Matching a wanted density of states near the Fermi level within crystals of space group Fm-3m

The task is to find a density of states near the Fermi level of 0.225 states/eV per atom, within 0.040 states/eV per atom, among 8 crystals of space group Fm-3m. Candidates are calculated one at a time using PBE in Quantum ESPRESSO. Below is the mean nearest-neighbour distance of each candidate, as obtained in earlier calculations.

```
candidate  mean nearest-neighbour distance (Å)
Ba2CaOsO6                                 2.18
Ba2FeMoO6                                 2.16
Ni3Pt                                     2.52
Y2AlRuO6                                  2.03
Ba2NbRuO6                                 2.19
Ba2TiNbO6                                 2.21
Ru3Si                                     2.61
Ba2ZnOsO6                                 2.16
```

Among crystals of space group Fm-3m, a larger mean nearest-neighbour distance has mostly gone with a higher density of states near the Fermi level in earlier results, and the search uses this as a guide.

The calculation for Ru3Si, the first candidate, yields a density of states near the Fermi level of 1.303 states/eV per atom. Too high. The next choice is Ba2TiNbO6, whose mean nearest-neighbour distance of 2.21 Å is smaller, and its result is 0.230 states/eV per atom. That meets the target of 0.225 states/eV per atom within the tolerance. The search ends here, after two runs.